This entry follows a search through 10 crystals of space group R-3m for a density of 10.06 g/cm³, within 0.20 g/cm³. Each candidate is calculated in turn with TM, using VASP. The mean atomic mass is already known for every candidate and is listed below.

| candidate | mean atomic mass (u) |
|---|---|
| LiInSe2 | 70 |
| RhIr | 148 |
| CrB3 | 21 |
| RePbF6 | 63 |
| MgZrN2 | 36 |
| ReB3 | 55 |
| NbAuN2 | 79 |
| Cu | 64 |
| NiPdO2 | 49 |
| Ti3C2 | 34 |

Since earlier results for crystals of space group R-3m show a higher mean atomic mass mostly going with a higher density, the search follows that pattern when choosing candidates.

We start with RePbF6, which gives 7.71 g/cm³.

That is too low, so next comes a crystal with a higher mean atomic mass: NbAuN2, at 79 u. It gives 9.97 g/cm³.

This crystal is the one we were after, and the search ends.